## Screening crystals of two elements for a given electronic permittivity

Among 9 crystals of two elements, a crystal with an electronic permittivity of 2.2 is sought, with a tolerance of 0.1. Each candidate is calculated in turn, using PBE in VASP 6.6.1.

The band gap of each candidate is known from earlier calculations. The following table lists these values.

```
candidate     structure  band gap (eV)
SiO2           P4_32_12            5.5
AgI           rock salt            0.7
LiI            wurtzite            4.4
Sc2O3            P6/mmm            1.4
AgI         zinc blende            1.3
KI            NiAs type            3.8
Ta2O5              C2/m            3.2
Na2Te      antifluorite            2.0
SrH2           fluorite            0.9
```

Within crystals of two elements, earlier results show a trend. Those whose band gap is larger mostly have an electronic permittivity that is lower. This trend guides which candidate is taken next. The search starts with Na2Te, which gives 4.3. The result is above the target. The next candidate, LiI, has a larger band gap of 4.4 eV and gives 3.2. Since the result is too high, SiO2 is chosen next for its larger band gap of 5.5 eV. It yields 2.2. This crystal is therefore the one that was sought.